Here we search for the pressure that brings the elastic constant C44 of PtSn (NiAs type) to 75.5 GPa within 0.9 GPa, using PBEsol in VASP. The available settings are 0, 2, 4 and 6 GPa, and no others can be used for a run.

The starting run at 0 GPa comes out at 64.5 GPa. With the first run at one end of the range giving too low a value, the search can only continue toward the other end. The next step is 4 GPa, which yields 73.7 GPa. We keep going the same way, to 6 GPa, and obtain 78.3 GPa. Here the search ends without a match. The results for 4 GPa and 6 GPa lie on either side of 75.5 GPa, and both are outside the tolerance. The better of the two is 4 GPa, at 73.7 GPa. Linear interpolation puts the target at about 4.8 GPa.